Let's search 12 films with (010) faces for one whose band gap comes to 3.419 eV, within 0.100 eV, calculating one candidate at a time with r2SCAN in the unnamed code.

So we start from what earlier calculations give for the mean nearest-neighbour distance of each candidate:

| candidate | crystal structure | film | mean nearest-neighbour distance (Å) |
|---|---|---|---|
| Ga3AsN2(010) | Cmc2_1 | 8.9 Å | 1.9815 |
| Mg2ZnCdO4(010) | Amm2 | 12.0 Å | 1.9592 |
| TaW(010) | P2/m | 11.3 Å | 2.7167 |
| SrW2O6(010) | C2/m | 13.2 Å | 1.9327 |
| Mg2ZnSi3N6(010) | Cm | 4.6 Å | 1.7505 |
| Cu2SnTe3(010) | Imm2 | 19.3 Å | 2.5859 |
| HfCoNiSi2(010) | C2/m | 3.7 Å | 2.2988 |
| TaNbO5(010) | P2_1/m | 9.6 Å | 1.8698 |
| CaO2(010) | C2/c | 3.5 Å | 1.7360 |
| WSiGe(010) | Pmmn | 8.1 Å | 2.5776 |
| V2Mn2O7(010) | C2/m | 4.3 Å | 1.7714 |
| ScInN2(010) | C2/m | 8.1 Å | 2.1688 |

Earlier results for films with (010) faces show that those with a larger mean nearest-neighbour distance mostly have a smaller band gap, so we use that to choose.

Starting with V2Mn2O7(010), we get a band gap of 0.973 eV. Below the target. Next is CaO2(010), whose mean nearest-neighbour distance is smaller at 1.7360 Å, giving 3.476 eV. So the search is over, since this crystal is the one being looked for.